To find the biaxial strain in the (001) plane at which BaSrTi2O6 (Amm2) attains a volume per atom of 13.81 Å³, within 0.05 Å³, we performed a series of PBE calculations with VASP 6.6.1. Since runs are possible only at 0, +1.5, +3 and +4.5 %, the answer is restricted to these values.

The first calculation, at 0 %, gives 12.90 Å³.

It is known that stretching a crystal usually gives it more volume. As the current result was too low, this pointed to +1.5 % as the next setting, and the run there gave 13.20 Å³.

A straight line through the last two results reaches the target at about +4.6 %. The nearest available setting is +4.5 %, which gives 13.83 Å³.

This is close enough to the target of 13.81 Å³ to fall within the tolerance, which ended the search.